Among 11 crystals that contain cobalt, one with a net spin moment per atom of 0.96 μB is sought. The tolerance is 0.07 μB. Calculations run one by one with VASP 6.6.1 and LAK.

The following table shows the volume per atom for each candidate. The values come from earlier calculations.

```
candidate     structure  volume per atom (Å³)
Fe3Co2Pt         P4/mmm                 12.92
NbCo2Ir         Heusler                 14.29
MnCo2Si         Heusler                 11.30
Co2NiIr            P3m1                 12.51
CoNi2Pt            C2/m                 12.72
NbAlCo2         Heusler                 13.66
Ba2CoMoO6         Fm-3m                 13.52
FeCo3        Cu3Au type                 11.78
InCoF4            P-43m                 17.31
NbCo2Pt         Heusler                 14.60
AlCoPt     half-Heusler                 16.69
```

Among crystals that contain cobalt, a larger volume per atom mostly goes with a smaller net spin moment per atom. This rule comes from earlier results. It is used to pick the next candidate. First, FeCo3 is calculated. It gives 2.10 μB. The target is lower. Hence NbCo2Pt is tried, whose volume per atom is larger at 14.60 Å³. Its value is 0.94 μB. With this result the search is complete after two runs. This crystal is the answer.